# Screening elemental crystals by linear thermal expansion coefficient at 300 K

The question is which of 9 elemental crystals has a linear thermal expansion coefficient at 300 K of 24 ×10⁻⁶/K, within 1 ×10⁻⁶/K. I calculated the linear thermal expansion coefficient at 300 K one candidate at a time with PBE in Quantum ESPRESSO 7.5.

Here is the Debye temperature for each candidate, taken from earlier calculations:

```
candidate     elastic Debye temperature (K)
Mg (hcp)                                384
Pb (fcc)                                104
Mo (bcc)                                456
W (bcc)                                 368
Cr (bcc)                                601
C (diamond)                            2214
Si (diamond)                            631
Be (hcp)                               1483
Nb (bcc)                                227
```

I chose the next candidate using a trend from earlier results: for elemental crystals, a higher Debye temperature mostly means a smaller linear thermal expansion coefficient at 300 K.

1. I began with Pb. Its linear thermal expansion coefficient at 300 K comes out at 27 ×10⁻⁶/K.
2. Since the value is too high, the next choice is Mg, whose Debye temperature is higher at 384 K. The result is 24 ×10⁻⁶/K.

So this is the crystal I was looking for.